In this protocol the mean nearest-neighbour distance of 9 crystals of space group R3m is calculated one crystal after the other with PW91 in SIESTA until one of them reaches 2.175 Å within 0.020 Å. Already available for every candidate is the mean atomic mass, listed in the following table.

<table>
<tr><th>candidate</th><th>mean atomic mass (u)</th></tr>
<tr><td>CrAuS2</td><td>78.27</td></tr>
<tr><td>Mg2Zn2HgO5</td><td>46.00</td></tr>
<tr><td>CrCuS2</td><td>44.92</td></tr>
<tr><td>Mg5SeS4</td><td>32.87</td></tr>
<tr><td>ZnGeN2</td><td>41.51</td></tr>
<tr><td>Ga3In2Sb4P</td><td>95.68</td></tr>
<tr><td>TiCrAsC</td><td>46.70</td></tr>
<tr><td>CrAgS2</td><td>56.00</td></tr>
<tr><td>SiGe5Sn2</td><td>78.58</td></tr>
</table>

Since earlier results for crystals of space group R3m show a larger mean nearest-neighbour distance mostly accompanying a higher mean atomic mass, this relation serves as a guide in the search. The search starts with Mg2Zn2HgO5, whose mean nearest-neighbour distance is calculated to be 2.017 Å. The result is below the target, so we continue with CrAgS2, a candidate with a higher mean atomic mass (56.00 u), and obtain 2.421 Å. From the last two results on a straight line, the target lies at about 49.91 u in mean atomic mass. The run on TiCrAsC (46.70 u) gives 2.188 Å. This lies within the tolerance around the target of 2.175 Å, so this crystal is the one sought, found after three runs.